At what biaxial strain in the (111) plane does C (diamond) reach a density of 3.604 g/cm³, within 0.010 g/cm³? To find out, I run calculations with AIREBO in LAMMPS. The calculations can be set up at -1.5, -0.75, 0, +0.75 and +1.5 %, and at no other settings.

The first run, at +1.5 %, gives 3.439 g/cm³. The value so far is too low. Since stretching a crystal usually lowers its density, the next run moves to 0 %, which gives 3.546 g/cm³.

From the last two runs, a linear estimate gives -0.81 %. The closest setting available is -0.75 %, and it gives 3.602 g/cm³. This lies within the tolerance of the target, so the search ends here.